Our aim is a lattice parameter c of 11.8129 Å for SiGe2C (P3m1), within 0.0100 Å. The setting to vary is the pressure, and each run is an LAK calculation in VASP. Runs can be done at 0, 4, 8, 12 and 16 GPa, but not at any setting in between or beyond.

The first run, at 0 GPa, gives 12.1204 Å. The current result is too high. Given that pressure usually shortens the lattice parameters, the setting 4 GPa is the sensible next step, and it yields 12.0027 Å.

Drawing a straight line through the last two points puts the target near 10.5 GPa, so we run at 12 GPa, the closest setting available, and get 11.8344 Å. Still short of the target in the same direction, we continue to 16 GPa, which gives 11.7739 Å. We stop here without a hit. The results for 12 GPa and 16 GPa bracket 11.8129 Å, and no setting lies between these two. Neither is within the tolerance. The closer one is 12 GPa, giving 11.8344 Å, and a straight-line estimate puts the target at about 13.4 GPa.